# Setting the strain along [001] under uniaxial stress for a target mean nearest-neighbour distance in MgF2 (rutile)

For MgF2 (rutile), the goal is a mean nearest-neighbour distance of 1.9663 Å, with a tolerance of 0.0005 Å. The setting to vary is the strain along [001] under uniaxial stress, and each run is an LAK calculation in VASP 6.6.1. The available runs cover -2, -1, 0, +1 and +2 % and nothing in between.

At -1 %, the first calculation yields 1.9716 Å. To see which way the value moves after a first result that is too high, we add a run at -2 % and obtain 1.9738 Å. Drawing a straight line through the last two points puts the target near +1.4 %. The closest setting we can use is +1 %, and it yields 1.9666 Å. The value meets the target of 1.9663 Å within the tolerance. The search is complete after three runs.